We look for the pressure that brings the shear modulus of BP (zinc blende) to 162 GPa, with a tolerance of 1 GPa, using PBE calculations in Quantum ESPRESSO. The set of available settings is limited to 0, 5, 10 and 20 GPa.

At 10 GPa, the first calculation gives 175 GPa. The result is above the target. To find which way to go, we make a second run at 5 GPa, which gives 169 GPa. A linear estimate from the last two runs puts the target at about -0.8 GPa. The nearest setting we can use is 0 GPa, giving 162 GPa. This result is close enough to the target, so no further runs are needed.